Finding the biaxial strain in the (001) plane that gives Na2ZnSiO4 (Pc) a target strain normal to the plane

We determine the biaxial strain in the (001) plane at which the strain normal to the plane of Na2ZnSiO4 (Pc) reaches 2.790 % within 0.300 %, using PBE calculations in VASP 6.6.1. The accessible settings are limited to -2.4, -1.2, +1.2 and +2.4 %.

At +2.4 %, the initial calculation yields -2.583 %.

Because a crystal that is stretched in a plane usually gets thinner across it, a result that is too low points to -1.2 % as the next setting. This run gives 1.387 %.

From a straight line through the two latest results, the target lies near -2.5 %. We use -2.4 %, the closest setting, and obtain 2.827 %.

This value is within the tolerance, and the search stops here after three runs.